# Worked problem: a target longitudinal speed of sound among crystals of space group Pmm2

Using SevenNet-0 in SevenNet 0.13.0, candidates among 17 crystals of space group Pmm2 are calculated one by one until one has a longitudinal speed of sound within 0.100 km/s of 5.054 km/s.

Known mean nearest-neighbour distances of the candidates, from earlier calculations, are listed below.

```
candidate    mean nearest-neighbour distance (Å)
HfTiMo2N4                                 2.1738
Ca2TiNbO6                                 2.0454
ZrMoN2                                    2.2279
LiMn2InO4                                 2.1899
SrTi2PbO6                                 1.9980
Cu2AgAu                                   2.7064
NbVN2                                     2.1599
AgPtMo2                                   2.6911
PtIrWMo                                   2.7568
NiCu5Sn2                                  2.6230
FeNi2Pt                                   2.5180
NbMoN2                                    2.2111
NiCu5AgPt                                 2.5584
TaNbCN                                    2.2569
Fe2Ni2AuPt3                               2.5904
Ti2TaNbN4                                 2.1550
TaNb3Co12                                 2.4800
```

Earlier results for crystals of space group Pmm2 show that those with a larger mean nearest-neighbour distance mostly have a lower longitudinal speed of sound. This guides the choice of the next candidate.

The search begins with LiMn2InO4, which gives 5.887 km/s.

The result lies above the target, so TaNbCN, whose mean nearest-neighbour distance is larger at 2.2569 Å, is tried. It gives 6.424 km/s.

This is a step in the wrong direction: TaNbCN does not follow the rule of thumb, showing that mean nearest-neighbour distance is not the only factor. The search continues. Since the value is too high, the search moves to a larger mean nearest-neighbour distance. The choice is TaNb3Co12 (2.4800 Å), which gives 4.995 km/s.

Match found. The search is complete after three runs.